Finding the biaxial strain in its plane that sets the mean nearest-neighbour distance of CaZnCl4 (single layer)

This search determines the biaxial strain in its plane that brings the mean nearest-neighbour distance of CaZnCl4 (single layer) to 2.541 Å (tolerance 0.001 Å). Each run is a PBE+D4 calculation in CP2K. Runs are available only at 0, +0.75, +1.5 and +3 %.

Run 1 at 0 %: 2.537 Å. The result so far is too low. Since stretching a crystal usually moves its atoms apart, the next run uses +0.75 %, which gives 2.541 Å. This is within the tolerance, and the search ends.